Which of the crystals that contain fluorine has the wanted density

The task is to find which of 15 crystals that contain fluorine has a density of 2.8 g/cm³, within 0.2 g/cm³. We calculate the density for one candidate at a time with PBE in the unnamed plane-wave code. The table below lists the mean atomic mass of each candidate, which is already known.

```
candidate,mean atomic mass (u)
MnF2 (rutile),31
Mo2P3F3 (Cmmm),43
NiPtF6 (R-3),46
BaCdAsF (P4/nmm),86
RbTlSnF6 (P3m1),58
YSc2F9 (P-3m1),29
LiHF2 (R-3m),11
CoSnPF (P4/mmm),57
RbK2Mn2F7 (I4/mmm),34
Cs2YAgF6 (Fm-3m),58
BaCdBiF (P4/nmm),119
Li2ClF (P3m1),17
ZnCuF4 (I4/mcm),34
LiInTl2F6 (Fm-3m),64
CaClF (P4/nmm),32
```

The choice is guided by what earlier results show for crystals that contain fluorine: where the mean atomic mass is higher, the density is mostly higher as well.

The search begins with RbTlSnF6. Its density is 5.2 g/cm³.

We are above the target. The next crystal, Li2ClF, has a lower mean atomic mass (17 u) and gives 1.8 g/cm³.

Drawing a straight line through the last two points, we expect the target near a mean atomic mass of 29 u. We pick YSc2F9 (29 u), the nearest remaining, and get 2.7 g/cm³.

This is the crystal we were looking for, so the search stops here.